Band gap of films that contain zinc: search for a set value

Of 10 films that contain zinc, one with a band gap of 1.56 eV, within 0.10 eV, is sought. Each candidate is calculated in turn with r2SCAN in the unnamed code.

The table lists the mean nearest-neighbour distance of each candidate as obtained in earlier calculations.

```
candidate             crystal structure                     film  mean nearest-neighbour distance (Å)
ZnMoN2(11-20)                  P6_3/mmc                    4.3 Å                               1.8835
LaZnPO(100)                      P4/nmm                    8.0 Å                               2.3267
Zn3Ru(100)                            –   7 Å, Zn at the surface                               2.5482
ZnMoO4(110)                        P2/c                    3.6 Å                               1.7860
Y2ZnPt(110)                      P4/mmm                   12.6 Å                               2.9434
ZnSiO3(11-20)                       R-3                    4.8 Å                               1.7581
CaZnNiP2(100)                     I-4m2                    3.9 Å                               2.3633
Mg2ZnCdSe4(100)                   I-42m                    5.9 Å                               2.3975
Zn7Al7As2P5S7(11-20)                  –  13 Å, As at the surface                               2.3042
MgZn2N2(11-20)                    P-3m1                    9.9 Å                               1.9324
```

Trend for films that contain zinc from earlier results: larger mean nearest-neighbour distance, mostly smaller band gap. The candidates are chosen accordingly.

First candidate: Zn7Al7As2P5S7(11-20), with a band gap of 2.16 eV.

Too high, so a crystal with a larger mean nearest-neighbour distance is next: Mg2ZnCdSe4(100), with mean nearest-neighbour distance 2.3975 Å. It gives 1.16 eV.

The linear estimate for the mean nearest-neighbour distance is about 2.3602 Å, and of the remaining candidates CaZnNiP2(100) comes nearest, with 2.3633 Å. It gives 0.00 eV.

Against the rule of thumb, CaZnNiP2(100) moved the result away from the target. Mean nearest-neighbour distance alone does not decide, and the search goes on. Since the last result is too low, the next candidate has a smaller mean nearest-neighbour distance: LaZnPO(100), at 2.3267 Å, giving 1.57 eV.

The result matches the target 1.56 eV, so this is the crystal looked for. The search stops after four runs.